Which of these 10 crystals that contain arsenic has a minimum direct gap of 1.554 eV, within 0.050 eV? We calculate the minimum direct gap one candidate at a time, using PBEsol+D3(BJ) in SIESTA. Before these calculations, the structures were relaxed with PBE. The table lists the known mean atomic mass of each candidate.

| candidate | mean atomic mass (u) |
|---|---|
| AlAs (zinc blende) | 50.95 |
| MgSnAs2 (I-42d) | 73.21 |
| Al3Ga3As2P4 (Pmm2) | 46.99 |
| GaInAsP (R3m) | 72.61 |
| B2SbAs (P3m1) | 54.58 |
| Al3GaInAs5 (R3m) | 64.01 |
| Al2Ga2AsP3 (Fmm2) | 45.16 |
| AlInAs2 (R3m) | 72.91 |
| Al3GaAs3P (Cm) | 50.80 |
| GaInAsP (Pmn2_1) | 72.61 |

The choice follows a trend seen in earlier results. For crystals that contain arsenic, those with a higher mean atomic mass mostly have a smaller minimum direct gap.

Start: Al3Ga3As2P4, with a minimum direct gap of 1.447 eV.

Below target. Next candidate: Al2Ga2AsP3, whose mean atomic mass is lower at 45.16 u. Result: 1.567 eV.

This is the crystal in question, and the search is done.